Which of the crystals that contain arsenic has the band gap we want?

Which of 10 crystals that contain arsenic has a band gap of 1.537 eV, within 0.100 eV? Calculations with HSE06@PBE in GPAW, one candidate at a time, can find out. Structural relaxation was done beforehand, with PBE. The table below lists the mean atomic mass of each candidate, known beforehand.

```
candidate,structure,mean atomic mass (u)
K2NaAlAsP,Ima2,39
Sr3CaLiGaAs4,Cm,68
Al2Ga2InSbAs4,Cm,73
Al5InAsP5,R3,40
Al3BAs4,Cm,49
Au2AsPO8,C2,52
AlGa2InAsP3,Cm,56
Y2AsPO8,I-4m2,34
LiZnAs,half-Heusler,49
Cs2AgAsCl6,Fm-3m,66
```

Among crystals that contain arsenic, a higher mean atomic mass has mostly gone together with a smaller band gap in earlier results, and that pattern guides the search.

The first candidate is Sr3CaLiGaAs4, and its band gap comes out as 0.682 eV.

Since the value is below the target, AlGa2InAsP3 follows, its mean atomic mass of 56 u being lower. It returns 1.433 eV.

Going by a straight line through the last two results, the target should sit at a mean atomic mass of about 54 u. Next comes Au2AsPO8 (52 u), giving 3.509 eV.

After three runs, the search ends without a match. Judging by the results so far and the rule that steered the search, the crystal being sought should have a mean atomic mass between 52 u and 56 u, yet none of the untried candidates falls in that range. The nearest result came from AlGa2InAsP3, at 1.433 eV.